Which of the crystals of three elements reaches the wanted electronic permittivity

This workflow searches 12 crystals of three elements for one whose electronic permittivity equals 4.4 to within 0.1, calculating candidates one after another with HLE16 in VASP 6.6.1. The structures used here were relaxed beforehand with r2SCAN, a separate method from the one used for the properties. For each candidate, the minimum direct gap is known from previous calculations. The values are as follows.

| candidate | structure | minimum direct gap (eV) |
|---|---|---|
| ZnGeP2 | I-42d | 1.824 |
| ScIn3O6 | R3 | 3.299 |
| GaIn3O6 | R3 | 2.500 |
| AlAgSe2 | I-42d | 2.493 |
| AlAgTe2 | I-42d | 1.886 |
| Mg3ZnSe4 | P-43m | 3.472 |
| Mg3ZnTe4 | P-43m | 2.833 |
| Mg3ZnS4 | P-43m | 4.469 |
| LaTaO4 | Cmc2_1 | 1.965 |
| Ba2HfS4 | I4/mmm | 1.305 |
| LuTaO4 | Cmc2_1 | 3.732 |
| YIn3O6 | R3 | 3.151 |

The choice is guided by earlier results for crystals of three elements, where the electronic permittivity is mostly lower when the minimum direct gap is larger.

Starting the search, ZnGeP2 is calculated first and gives 9.0. With the last result too high, Mg3ZnS4 is chosen next for its larger minimum direct gap of 4.469 eV. Its calculation gives 3.5. Drawing a straight line through the two most recent results places the target near a minimum direct gap of 4.036 eV. The nearest remaining crystal is LuTaO4, at 3.732 eV, which yields 4.4. Since the result lies within the tolerance around the target of 4.4, this crystal is the one sought, and the search is complete.